### Finding the pressure that gives H17C20N2ClO4 (P1) a chosen density

At which pressure does the density of H17C20N2ClO4 (P1) come to 1.75 g/cm³, within 0.01 g/cm³? Calculations with rVV10 in the unnamed plane-wave code answer this. Runs are available only at the following settings: 0, 1.5, 3 and 4.5 GPa.

The search starts at 0 GPa, which gives 1.50 g/cm³. So far the result is too low. It is known that pressure raises the density, which points the search toward 3 GPa. That run gives 1.71 g/cm³. The last step went the right way but not far enough, so the next run goes further, to 4.5 GPa. It gives 1.78 g/cm³. No setting meets the tolerance. The target of 1.75 g/cm³ lies between the results for 3 GPa and 4.5 GPa, but neither is close enough. The closest is 4.5 GPa, with 1.78 g/cm³. A straight line between the two results reaches 1.75 g/cm³ at about 3.9 GPa.